# Exercise: screening crystals that contain titanium by transverse speed of sound

Problem: among 13 crystals that contain titanium, find one with a transverse speed of sound within 0.100 km/s of 2.767 km/s. Method: PBEsol, in the unnamed code, calculating one candidate after another. Earlier calculations give the mean nearest-neighbour distance of each candidate, listed in the table below.

```
candidate           mean nearest-neighbour distance (Å)
ZrTiIrMo (F-43m)                                  2.755
TiNbSi2 (Immm)                                    2.566
ZrHfTi2N4 (Pmm2)                                  2.167
Mg2Zr3TiO10 (Cm)                                  1.980
ZrTiNi2Ge2 (P-4m2)                                2.462
TiMoC (I-4m2)                                     2.032
Ti3MoN4 (P-6m2)                                   2.124
Ti2RuMo (P4/mmm)                                  2.662
TiNbCN (I4_1md)                                   2.127
TiCu2 (P6/mmm)                                    2.452
Ti2SiN (P6_3/mmc)                                 2.211
Sr2Ti2O5 (P4/mmm)                                 2.109
ZrTiVN3 (P3m1)                                    2.117
```

Among crystals that contain titanium, a larger mean nearest-neighbour distance mostly goes with a lower transverse speed of sound, according to earlier results. This helps us choose the next candidate.

1. We start with TiMoC. The calculation gives 3.888 km/s.
2. The result is above the target. The next candidate should have a larger mean nearest-neighbour distance, so we take TiCu2 (2.452 Å) and obtain 2.931 km/s.
3. A straight line through the last two results puts the target at a mean nearest-neighbour distance of about 2.524 Å. Of the remaining crystals, TiNbSi2 comes nearest (2.566 Å), and it gives 3.563 km/s.
4. Here the guide fails, since TiNbSi2 moved away from the target. The mean nearest-neighbour distance is only part of the story, so we keep searching. Since the value is too high, we look for a larger mean nearest-neighbour distance. ZrTiIrMo, at 2.755 Å, gives 2.799 km/s.

The result fits the target of 2.767 km/s, so this is the crystal we wanted. In all, the search took four runs.